Goal: find the biaxial strain in its plane at which Bi2S3 (single layer) has an electron affinity of 5.64 eV (±0.02 eV). All runs used rSCAN in GPAW. Runs are only available at 0, +1.2, +2.4 and +3.6 %.

Starting at 0 %: 5.33 eV. +1.2 % comes next, because the first run sat at the limit of the settings and fell short, leaving only one side. It gives 5.49 eV.

A straight line through the last two runs reaches the target at about +2.3 %. The nearest available setting is +2.4 %, which gives 5.63 eV. That is close enough, so the search stops after three runs.